Search for a target bulk modulus among crystals of three elements

We search 11 crystals of three elements for a bulk modulus of 186.8 GPa, within 6.0 GPa, calculating one candidate at a time with SevenNet-l3i5 in SevenNet. Values of the volume per atom for all candidates were available from earlier calculations and are collected below.

| candidate | structure | volume per atom (Å³) |
|---|---|---|
| CdSnSb2 | R3m | 36.3 |
| InFe6Si | R-3m | 12.5 |
| AlGa2Sb3 | I-4m2 | 29.7 |
| Ca5Se4O | I4/mmm | 24.4 |
| Al4CuRu | I422 | 15.6 |
| Zn2TeSe | P-4m2 | 26.5 |
| Sc5In2N7 | C2/m | 12.0 |
| Hf7TiC5 | Cm | 15.1 |
| AlB2P3 | Imm2 | 13.8 |
| Co2NiCu | I4/mmm | 11.1 |
| Gd2SeS | R-3m | 23.5 |

Earlier results for crystals of three elements show that those with a larger volume per atom mostly have a lower bulk modulus. This trend guides the choice of candidates.

A first calculation for Ca5Se4O gives 48.4 GPa. This lies below the target. With its smaller volume per atom of 12.0 Å³, Sc5In2N7 is calculated next and gives 187.3 GPa. This crystal satisfies the tolerance and is the one looked for, and the search concludes after two runs.